At what biaxial strain in the (001) plane does the band gap of Ge3SnO8 (C2/m) come to 0.775 eV, within 0.020 eV? Calculations with PBE in GPAW answer this. The available settings are limited to -1, -0.5, 0, +0.5 and +1 %.

Our first try is at 0 %, which gives 0.864 eV.

Too high so far. To see which way the value moves, we make a second run at +0.5 %, which gives 0.788 eV. This is close enough to the target, and no further runs are needed.